At which strain along [110] under uniaxial stress does the mean nearest-neighbour distance of GaIn3P4 (P-43m) come to 2.425 Å, within 0.001 Å? This was determined from PBEsol calculations performed in VASP 6.6.1. Runs are available at -3.6, -2.4, -1.2 and 0 % and at no other settings.

We began at 0 %, which yielded 2.443 Å. The value obtained so far was too high. Since stretching a crystal usually moves its atoms apart, the next run used −1.2 %, which gave 2.437 Å. A linear estimate based on the last two runs places the target near −3.6 %. We therefore calculated at −3.6 %, the closest available setting, and obtained 2.425 Å. With this value inside the tolerance, the search was concluded.